We ask at which pressure the volume per atom of HfN (rock salt) reaches 11.49 Å³, within 0.01 Å³. SevenNet-0 calculations in SevenNet answer this. Calculations are available only at 0, 1.5, 3 and 4.5 GPa.

Run one uses 1.5 GPa and gives 11.61 Å³.

So far the value is too high. The next setting is 4.5 GPa, chosen because pressure lowers the volume per atom. It gives 11.49 Å³. The tolerance is met, and the search ends here.